For TiTaCo2Ru2 (Imm2), the biaxial strain in the (010) plane is varied until the volume per atom comes to 13.599 Å³ within 0.030 Å³, with each run calculated by rev-vdW-DF2 in CP2K. We can run the calculations at -4.5, -3, -1.5 and 0 %, and at no other settings.

At -3 %, the first result is 13.390 Å³. Our value at this stage is too low, and stretching a crystal usually gives it more volume. The next setting is therefore -1.5 %, with a result of 13.597 Å³. The search is complete after two runs, since the value meets the tolerance.